Tuning the volume per atom of MgCO3 (R-3c) by biaxial strain in the (10-10) plane

At which biaxial strain in the (10-10) plane does the volume per atom of MgCO3 (R-3c) reach 9.399 Å³, within 0.020 Å³? We answer this with PBEsol calculations in VASP. Only the settings -0.8, 0, +0.8 and +1.6 % are available, so the search is limited to these values.

Run one is at 0 %. It gives 9.284 Å³.

Because stretching a crystal usually gives it more volume and the current value is too low, the next setting to try is +0.8 %. This yields 9.390 Å³.

The run at +0.8 % gives 9.390 Å³, which meets the target of 9.399 Å³. The search ends here after two runs.